The aim of this part of the work was to locate the strain along [010] under uniaxial stress for which the band gap of FePI (Pmn2_1) equals 0.28 eV within a tolerance of 0.01 eV. The calculations were carried out with PBEsol in GPAW. Since runs are possible only at -2, -1, 0, +1 and +2 %, the answer is restricted to these values.

The first calculation, at 0 %, gives 0.34 eV. Being too high, this result called for a second run to establish the direction of change. At +1 %, we obtain 0.29 eV. This is close enough to the target of 0.28 eV to fall within the tolerance, which ended the search.